Calculations with PBEsol in Quantum ESPRESSO were used to find the pressure at which LaAlO3 (R-3c) has a mean nearest-neighbour distance of 1.9964 Å, within 0.0010 Å. Runs can only be carried out at the following settings: 0, 2, 4 and 8 GPa.

A value of 2.0182 Å was obtained from the first run, at 0 GPa. The run so far gave a value that is too high, and pressure usually brings the atoms closer together. This points towards 4 GPa, which was run next and gave 2.0071 Å. By a linear estimate through the last two runs, about 7.9 GPa would be needed. At 8 GPa, the nearest setting available, 1.9969 Å was obtained. This agrees with the target of 1.9964 Å within the tolerance. In total, three runs were made.